# The biaxial strain in the (100) plane at which Sr2ZrRuO6 (I4/m) reaches a target volume per atom

For Sr2ZrRuO6 (I4/m), we search for the biaxial strain in the (100) plane that brings the volume per atom to 13.136 Å³. A result within 0.020 Å³ counts as a match. The method is MACE-MPA-0, and the program is MACE 0.3.16. The runs are limited to -2.4, -1.6, -0.8 and 0 %.

At -0.8 %, the first run gives 13.370 Å³.

It is known that stretching a crystal usually gives it more volume. The current value is too high, so the next setting was -2.4 %. This run gave 13.148 Å³.

This is within the tolerance, and the search is finished.